# Matching a target density among crystals that contain nickel

Which of 15 crystals that contain nickel has a density of 8.73 g/cm³, within 0.20 g/cm³? The density is calculated with PBE in GPAW, one candidate at a time. The table below gives the known mean atomic mass of each candidate.

| candidate | structure | mean atomic mass (u) |
|---|---|---|
| CoNi3Sn4 | R3 | 88.73 |
| AlNiCuAu | F-43m | 86.55 |
| Ni3Cu | Pmmm | 59.91 |
| AlNi | P2_13 | 42.84 |
| AlNi | CsCl type | 42.84 |
| NbAl2Ni | I-4m2 | 51.39 |
| Al4NiCu3 | Im-3m | 44.66 |
| NiCu3 | Cmmm | 62.33 |
| ZnInNiSb | P3m1 | 90.16 |
| LaNi3Sn2 | P6/mmm | 92.07 |
| MnFeNi3Pd3 | P4mm | 75.77 |
| CeCdNi4 | F-43m | 81.22 |
| TiCoNiSi6 | P3m1 | 37.11 |
| MnGaNiPt | F-43m | 94.61 |
| NiCu2Pt | F-43m | 95.22 |

To choose among the candidates, we use what earlier results show for crystals that contain nickel: a higher mean atomic mass mostly comes with a higher density.

The search begins with NiCu2Pt, whose density is 12.32 g/cm³.

That is above the target, so the next candidate has a lower mean atomic mass: NiCu3, at 62.33 u. It gives 8.85 g/cm³.

So this crystal meets the target 8.73 g/cm³, and no further candidates need to be checked.